### A search over the pressure for a given mean nearest-neighbour distance of LiNbO2 (P6_3/mmc)

For LiNbO2 (P6_3/mmc), the question was which pressure would bring the mean nearest-neighbour distance to 2.0977 Å, within 0.0020 Å. Runs with r2SCAN in the unnamed plane-wave code were made to settle it. Only 0, 1.5, 3 and 4.5 GPa were open to calculation, so the answer had to be chosen from among these values.

Starting at 0 GPa, we found 2.1183 Å. The result so far was too high. Since pressure usually brings the atoms closer together, the next run used 3 GPa, which gave 2.1015 Å. The direction was right, though the step was too small. A run at 4.5 GPa, further along, gave 2.0937 Å. We found that the target of 2.0977 Å fell between the results for 3 GPa and 4.5 GPa, which were adjacent settings. Neither was within the tolerance. The best available setting was therefore 3 GPa, with 2.1015 Å, and a straight line between the two results suggested about 3.7 GPa.